**Finding a crystal with a set longitudinal speed of sound among crystals of two elements**

Goal: find, among 10 crystals of two elements, a crystal whose longitudinal speed of sound is 5.70 km/s give or take 0.20 km/s. Method: PET-OMat-S, code: UPET 0.3.1, one crystal per run. The following table collects the volume per atom of the candidates from earlier calculations.

| candidate | structure | volume per atom (Å³) |
|---|---|---|
| Fe7Ni | Cmmm | 11.41 |
| NiIr | Pmmm | 12.86 |
| CaAg3 | Cu3Au type | 21.38 |
| NiCu2 | fluorite | 13.58 |
| Si7Ge | Pm | 20.77 |
| Si5Sn3 | Amm2 | 25.68 |
| Co3Cu | Cmmm | 11.09 |
| NbH2 | fluorite | 8.00 |
| SnO2 | R32 | 26.62 |
| ZrB2 | P6/mmm | 10.30 |

Earlier results for crystals of two elements show that those with a larger volume per atom mostly have a lower longitudinal speed of sound. We use this to guide the choice among the candidates.

The first candidate is NbH2. Its longitudinal speed of sound comes out as 6.67 km/s. Above target, so we go to Fe7Ni, whose volume per atom is larger at 11.41 Å³. Result: 5.22 km/s. The linear estimate says a volume per atom of about 10.28 Å³. We pick ZrB2, whose volume per atom of 10.30 Å³ is the closest available, and obtain 9.30 km/s. To bring the value down we choose a larger volume per atom: Co3Cu has 11.09 Å³ and gives 5.70 km/s. That meets the target of 5.70 km/s within the tolerance, and the search stops here.